Searching crystals of three elements for a target transverse speed of sound

One candidate at a time, calculations with SevenNet-0 in SevenNet determine the transverse speed of sound until one of 12 crystals of three elements gives 1.889 km/s within 0.070 km/s.

Each candidate already has a calculated mean nearest-neighbour distance from earlier work, listed here:

| candidate | structure | mean nearest-neighbour distance (Å) |
|---|---|---|
| TaVN2 | Amm2 | 2.11 |
| Rb4ClF3 | Pm-3m | 3.04 |
| La4BiSb | I4mm | 3.33 |
| TiNb3Ru4 | P4/mmm | 2.70 |
| Mg3HgS4 | P3m1 | 2.48 |
| Zn2SnF6 | P-62m | 2.12 |
| LuGa3O6 | Cm | 1.91 |
| ZnSiO3 | Ibam | 1.70 |
| LiAgO | I4/mmm | 2.02 |
| VMn2Sn | Heusler | 2.61 |
| K2CaH4 | I4/mmm | 2.36 |
| Al3In5O12 | P1 | 1.98 |

The search relies on a trend from earlier results for crystals of three elements: where the mean nearest-neighbour distance is larger, the transverse speed of sound is mostly lower.

1. A calculation for ZnSiO3, the first candidate, gives a transverse speed of sound of 2.979 km/s.
2. That is too high, so the next candidate has a larger mean nearest-neighbour distance: VMn2Sn, with a mean nearest-neighbour distance of 2.61 Å. It gives 2.682 km/s.
3. The value is too high, so La4BiSb, with a larger mean nearest-neighbour distance of 3.33 Å, comes next and gives 1.421 km/s.
4. A linear estimate from the last two results places the target near a mean nearest-neighbour distance of 3.06 Å. The closest candidate left is Rb4ClF3, at 3.04 Å, which yields 1.891 km/s.

This crystal is the one the search looks for, so the search stops here.